Mean nearest-neighbour distance of Tl3AsS3 (R3m) as a function of share of S replaced by Se

The aim is to find the share of S replaced by Se at which the mean nearest-neighbour distance of Tl3AsS3 (R3m) reaches 2.617 Å, within 0.005 Å. This is determined from PBE calculations in the unnamed code. Results can be obtained for 0, 33.3, 66.7 and 100 %, and for no setting in between or beyond.

The initial run is at 66.7 %. It gives 2.641 Å. Too high so far. To find out which way to go, a second run is made at 0 %, with the result 2.616 Å. The result lies close enough to the target of 2.617 Å, so no further run is needed. From interpolation between the calculated points, 2.617 Å corresponds to roughly 2.7 %.